**Searching among crystals of space group C2 for a wanted band gap**

Our goal is a band gap of 2.54 eV, within 0.10 eV, and the candidates are 16 crystals of space group C2. Each is calculated separately with PBEsol using the unnamed code. Earlier calculations give the mean nearest-neighbour distance of each candidate, and these values are listed in the table below.

```
candidate	mean nearest-neighbour distance (Å)
Ni3Sb2PBr	2.32
Mg2Ge2Sb3P	2.51
Ge3SnSe8	2.39
ZrPdSi2Ge2	2.65
KCuH2O2	1.39
NaLi3Nb4O12	1.94
Mg2Ge2AsP3	2.39
TiWSi2Ge2	2.54
Si3Ge	2.39
Y2ScCu2AgO6	1.95
Al3InSb2As2	2.54
Cd2As3P	2.43
Zn3Si2GeP6	2.29
Pd5PtC2	2.04
AlInS2O	2.16
Nb2Ag2N3F3	2.03
```

Among crystals of space group C2, a larger mean nearest-neighbour distance has mostly gone together with a smaller band gap in earlier results, and the search uses this to decide which candidate to try.

1. The search begins with Mg2Ge2Sb3P, which yields 0.51 eV.
2. That result is too low, so a crystal with a smaller mean nearest-neighbour distance comes next: NaLi3Nb4O12, whose mean nearest-neighbour distance is 1.94 Å. It gives 3.99 eV.
3. The linear estimate based on the two most recent results is a mean nearest-neighbour distance of about 2.18 Å. AlInS2O comes closest among the remaining crystals, at 2.16 Å, and gives 0.26 eV.
4. If the last two results are joined by a straight line, the target falls at a mean nearest-neighbour distance of about 2.03 Å. The nearest candidate still available is Nb2Ag2N3F3, at 2.03 Å, with a result of 1.20 eV.
5. Drawing a straight line through the two latest results, we expect the target near a mean nearest-neighbour distance of 1.84 Å. The closest remaining candidate is Y2ScCu2AgO6 (1.95 Å), which yields 2.50 eV.

Because this result meets the target of 2.54 eV within the tolerance, this crystal is the one the search was after.